### Which of the crystals of space group R-3m that contain molybdenum reaches the wanted shear modulus

The goal is to find, among 9 crystals of space group R-3m that contain molybdenum, one with a shear modulus of 37.3 GPa ± 2.0 GPa. Each candidate is calculated with EAM in LAMMPS 22 Jul 2025. Previous calculations provide the volume per atom of every candidate, as listed below.

```
candidate  volume per atom (Å³)
W2Mo5                    15.779
TaW6Mo                   16.064
Ta3Mo2                   17.014
TiMo3                    16.005
Ta2W4Mo                  16.369
TiTaW2Mo4                16.243
Ta2Mo3                   16.503
AgMo                     17.405
ZrTaW2Mo4                16.635
```

In earlier results for crystals of space group R-3m that contain molybdenum, the shear modulus is mostly lower where the volume per atom is larger. The search relies on this within these crystals. The search begins with W2Mo5, whose shear modulus is 133.0 GPa. The result is above the target. We move to a larger volume per atom and try AgMo (17.405 Å³), which gives 38.7 GPa. It is the crystal that was looked for, found after two runs.